Locating the share of As replaced by P at which AlGa3In2As6 (C2) attains a target band gap

Calculations with PBE+D3 (GPAW) are used to find the share of As replaced by P that brings the band gap of AlGa3In2As6 (C2) to 1.1 eV, within 0.1 eV. The calculations used structures relaxed at the PBE level. Calculations are available only at the following settings: 0, 16.7, 50, 83.3 and 100 %.

At 100 %, the initial calculation yields 1.4 eV. An extreme setting was tried first. Its result was too high, which leaves only the settings on one side of it. Of these, 50 % is run next and gives 0.7 eV.

Taking the last two results as linear gives about 79 % for the target. The nearest available setting is 83.3 %, with 1.1 eV. This agrees with the target within the tolerance. The search ends after three runs.

The following table gives each run described above, in the order in which it was made.

```json
[
  {"share replaced (%)": 100, "band gap (eV)": 1.4},
  {"share replaced (%)": 50, "band gap (eV)": 0.7},
  {"share replaced (%)": 83.3, "band gap (eV)": 1.1}
]
```